In this example we search for a value of the biaxial strain in the (001) plane. At that value, the density of Ni2Pt2Si3Ge (Pm) should be 9.67 g/cm³, give or take 0.01 g/cm³. We use SevenNet-0 in SevenNet for every run. Only the following settings can be chosen for a run: -1.6, -0.8, 0, +0.8 and +1.6 %.

Let us start with +1.6 %. The result is 9.61 g/cm³.

The current value is too low. Here the physics helps, since stretching a crystal usually lowers its density. The next setting is therefore +0.8 %. It gives 9.66 g/cm³.

That is what we wanted. The target of 9.67 g/cm³ is reached within the tolerance, and the search ends after two runs.